Target mean nearest-neighbour distance among crystals of space group Fd-3m

The aim is to find a crystal among 8 crystals of space group Fd-3m whose mean nearest-neighbour distance is 1.987 Å, accurate to 0.010 Å. Candidates are run one at a time with r2SCAN+D3(BJ) in VASP. We already have the mean atomic mass for all the candidates. It is given in the table below.

```
candidate,mean atomic mass (u)
In2Ge2O7,44.26
Si3N4,20.04
P2O3,21.99
MoO2,42.65
Sb2O3,58.30
As2O3,39.57
SnS2,60.94
Bi2O3,93.19
```

Earlier results for crystals of space group Fd-3m show that those with a higher mean atomic mass mostly have a larger mean nearest-neighbour distance, which guides the choice. The search begins with P2O3, giving 1.651 Å. The value falls short of the target, which points to a higher mean atomic mass. The next candidate is In2Ge2O7, with 44.26 u, giving 1.944 Å. Since the value is too low, a crystal with a higher mean atomic mass comes next. That is Sb2O3, at 58.30 u, and it yields 1.987 Å. This is the crystal in question, found after three runs.